For Ga3SbN2 (P3m1), the aim is a volume per atom of 17.003 Å³, within 0.030 Å³, and the biaxial strain in the (0001) plane needed for it is sought through calculations with r2SCAN+rVV10 in VASP 6.6.1. Runs could be performed at 0, +0.75, +1.5 and +2.25 % and at no other settings.

A first calculation at +1.5 % gives 16.828 Å³. Here the value was too low, and stretching a crystal usually gives it more volume. The next setting chosen on that basis was +2.25 %, giving 17.021 Å³.

That result is within the tolerance, and no further runs were needed. An interpolation between the runs puts exactly 17.003 Å³ at about +2.180 %.